Among 12 crystals of space group P31m, we search for one with an effective hole mass of 0.385 mₑ within 0.050 mₑ. Candidates are computed one by one using LDA in CP2K 2026.2. The structures used here come from relaxations with PBEsol.

From earlier calculations, the band gap of every candidate is already known and is given in the following table.

| candidate | band gap (eV) |
|---|---|
| AlIn2B3N6 | 2.093 |
| Al3Ga2BN6 | 3.425 |
| AlGa3In2N6 | 1.268 |
| Cd3SeS2 | 0.651 |
| B6P5N | 0.892 |
| Rb3As5O9 | 2.835 |
| Mg3Hg3SeS5 | 0.469 |
| Al3GaB2N6 | 3.914 |
| ScIn2B3N6 | 1.666 |
| B6PN5 | 3.535 |
| Sc3AlIn2N6 | 1.657 |
| Mg3SeS2 | 2.727 |

Earlier results for crystals of space group P31m indicate that those with a larger band gap mostly have a larger effective hole mass, which is used to guide the search. We begin with AlIn2B3N6, obtaining 0.688 mₑ. Since the value is too high, Sc3AlIn2N6 is tried next, having a smaller band gap of 1.657 eV. It yields 1.416 mₑ. For Sc3AlIn2N6, the value departs from the target despite the guidance from band gap. Other factors evidently matter, and the search goes on. A smaller band gap is needed, and Mg3Hg3SeS5 (0.469 eV) is calculated next, returning 0.197 mₑ. From a straight line through the two latest points, the target lies near a band gap of 0.652 eV. We calculate Cd3SeS2, at 0.651 eV, and obtain 0.211 mₑ. A larger band gap is needed, and B6P5N (0.892 eV) is calculated next, returning 0.393 mₑ. The result matches the target of 0.385 mₑ, so this crystal is the one sought.